# Selecting from crystals of two elements by volume per atom

Which of 9 crystals of two elements has a volume per atom of 17.2 Å³, within 0.6 Å³? The volume per atom is calculated for one candidate at a time with PBE in the unnamed code.

The table below gives the known mean atomic mass for every candidate.

```
candidate	structure	mean atomic mass (u)
AlCo4	I4/mmm	52.54
B12Bi	Fm-3m	26.05
Ga2Se	R-3m	72.81
Mg7Se	Im-3m	31.14
ScF5	P6/mmm	23.32
Hf2B5	P-3m1	58.72
Ge6N	F-43m	64.26
FeNi3	Cu3Au type	57.98
InSe2	rutile	90.92
```

Earlier results for crystals of two elements show that those with a higher mean atomic mass mostly also have a larger volume per atom. This relation guides the choice of the next candidate.

The first result, for Ge6N, is 26.0 Å³. Since the value exceeds the target, the next candidate has a lower mean atomic mass. This is Mg7Se (31.14 u), which yields 22.6 Å³. The last value being too high, ScF5 follows, with a lower mean atomic mass of 23.32 u. It returns 17.4 Å³. This candidate satisfies the target within the tolerance, which completes the search after three runs.